**Tuning the density of Cu (hcp) through the biaxial strain in the (0001) plane**

For Cu (hcp), the biaxial strain in the (0001) plane is varied until the density reaches 9.48 g/cm³ within 0.02 g/cm³. Each run is a PBEsol calculation in VASP. At present, the runs are limited to -1.6, -0.8, 0, +0.8 and +1.6 %.

The first run, at 0 %, gives 9.28 g/cm³.

So far the result is too low, and stretching a crystal usually lowers its density. This points to −0.8 % as the next setting. It gives 9.38 g/cm³.

The last two runs, joined by a straight line, point to about −1.60 %. The nearest setting available is −1.6 %, and it gives 9.48 g/cm³.

This is within the tolerance, so the search ends here.